The question is which of 9 crystals of space group Pnnm has a minimum direct gap of 1.642 eV, within 0.100 eV. I calculated candidates one at a time using r2SCAN in GPAW. Before these calculations, the structures had been relaxed with PBEsol.

Known mean atomic mass of the candidates:

```
candidate	mean atomic mass (u)
FeP2	39.26
RuP2	54.34
FeTe2	103.68
CaI2	97.96
OsP2	84.06
FeS2	39.99
CaF2	26.02
FeSe2	71.26
OsSe2	116.06
```

Among crystals of space group Pnnm, a higher mean atomic mass has mostly gone with a smaller minimum direct gap in earlier results, so I let that guide which candidate to try.

I began with FeSe2 and got 1.255 eV. That is too low, so next is a crystal with a lower mean atomic mass: FeS2, with 39.99 u. It gives 1.705 eV. This is the crystal I was looking for, so the search ends here.